Task: among 9 crystals of space group P-3m1, identify one whose longitudinal speed of sound is 8.3 km/s to within 0.2 km/s. The longitudinal speed of sound is obtained with PET-OMat-S calculations in UPET, one crystal at a time. Each candidate's mean atomic mass is already available and is listed here.

| candidate | mean atomic mass (u) |
|---|---|
| FeCoNi2 | 58.04 |
| Au5Pd3Sn8 | 140.86 |
| HfMo2N3 | 68.74 |
| TiAlMoC | 45.70 |
| LaCd2Ge2 | 101.80 |
| Fe5NiTe6 | 91.96 |
| Ti2RuC2N | 39.14 |
| NaIrS2 | 69.83 |
| TiWSe2 | 97.41 |

In earlier results for crystals of space group P-3m1, the mean atomic mass and longitudinal speed of sound mostly move in opposite directions, a higher mean atomic mass going with a lower longitudinal speed of sound. This shapes the choice.

Candidate 1 is NaIrS2, with a longitudinal speed of sound of 4.4 km/s.

The value is too low. Moving to a lower mean atomic mass, Ti2RuC2N (39.14 u) gives 8.2 km/s.

This crystal therefore meets the requirement, which ends the search.